Using UPET 0.3.1 and PET-OMat-S+D3(BJ), the bulk modulus of 15 crystals of four elements is calculated one candidate at a time until a value of 79.8 GPa within 3.0 GPa is found.

The volume per atom of each candidate is known from earlier calculations and is listed below.

| candidate | structure | volume per atom (Å³) |
|---|---|---|
| ZnInCuSe3 | Cm | 23.77 |
| SbPN2Cl4 | Cm | 24.73 |
| ZnCd2Te2Se | P3m1 | 30.42 |
| Ga2B3PN4 | Imm2 | 9.04 |
| Y4MgZnS8 | F-43m | 23.57 |
| Al3Ga2As3P2 | Imm2 | 21.74 |
| LiGeBSe4 | I-4 | 21.93 |
| Zn6Te2Se3S | P3m1 | 23.94 |
| In8Te2Se3S3 | P3m1 | 29.47 |
| Al2Ga2InP5 | R3m | 21.22 |
| Cd4TeSeS2 | I-42m | 28.27 |
| Bi3SbTe5Se | Pm | 32.41 |
| AlGa2P2N | Cm | 16.77 |
| Ga5SbAsP3 | P1 | 22.19 |
| AlIn4AsP4 | Cm | 24.87 |

A trend is known from earlier results for crystals of four elements: a larger volume per atom mostly goes with a lower bulk modulus. It is applied here to guide the choice.

For Bi3SbTe5Se, the first candidate, a bulk modulus of 36.2 GPa is obtained. With the result too low, In8Te2Se3S3 is calculated next, as its volume per atom of 29.47 Å³ is smaller. The value obtained is 28.7 GPa. A step away from the target is seen for In8Te2Se3S3, against the rule of thumb. The volume per atom is thus not all that matters. The search is resumed. A smaller volume per atom is sought because the last value is too low. The candidate Y4MgZnS8 (23.57 Å³) is taken and gives 68.0 GPa. The last two results, joined by a straight line, point to a volume per atom of about 21.80 Å³. The candidate Al3Ga2As3P2, with 21.74 Å³, lies closest and gives 76.0 GPa. From a straight line through the two most recent points, a volume per atom of about 20.87 Å³ is expected to meet the target. Among those left, Al2Ga2InP5 (21.22 Å³) is nearest, and its result is 79.2 GPa. This crystal is therefore the one sought, and the search ends after five runs.